Exercise: tuning the maximum atomic spin moment of CrFe4SiB2 (I4/mcm) through the pressure

We want the pressure at which CrFe4SiB2 (I4/mcm) has a maximum atomic spin moment of 1.256 μB. A deviation of up to 0.010 μB is acceptable. The calculations use PBEsol in FLEUR. Only the settings 0, 2.5, 5 and 10 GPa are available for the calculations.

At 0 GPa, the calculation gives 1.318 μB. The first setting lies at the end of the range. Its value is too high. So the search continues on the one side that is left, with 2.5 GPa. This gives 1.263 μB. The result agrees with the target 1.256 μB within the tolerance. We stop after two runs.